In this section I look for the biaxial strain in the (0001) plane that brings the minimum direct gap of TiCdAsP (R3m) to 1.31 eV, within 0.02 eV, with calculations done in GPAW at the PBEsol level. Only the settings -2, -1, 0, +1 and +2 % were available for the runs.

The search begins at 0 %, where the result is 1.16 eV. This is too low, and one run alone does not show which way to go, so a second run was made at +2 %, which gives 1.00 eV.

According to a straight line through the last two points, the target lies at about −1.9 %. The nearest setting that can be used is −2 %, which gives 1.31 eV. That is within the tolerance, so this run concluded the search.

To give a complete picture, the runs are set out below in the same order in which they were made.

```
strain (%)	minimum direct gap (eV)
0	1.16
2	1.00
-2	1.31
```